The volume per atom of Zn2AuSn2 (Ccc2) is to reach 22.104 Å³, within 0.006 Å³, by choice of the strain along [010] under uniaxial stress. Runs use PBE in VASP 6.6.1. The settings open to calculation are -0.75, 0, +0.75 and +1.5 %, and no others.

The first run, at 0 %, gives 22.065 Å³. The value so far is too low. Since stretching a crystal usually gives it more volume, the next run uses +1.5 %, which gives 22.149 Å³.

A linear estimate through the last two results gives about +0.70 %. Nearest available is +0.75 %: 22.106 Å³. This meets the target within the tolerance. The search ends after three runs.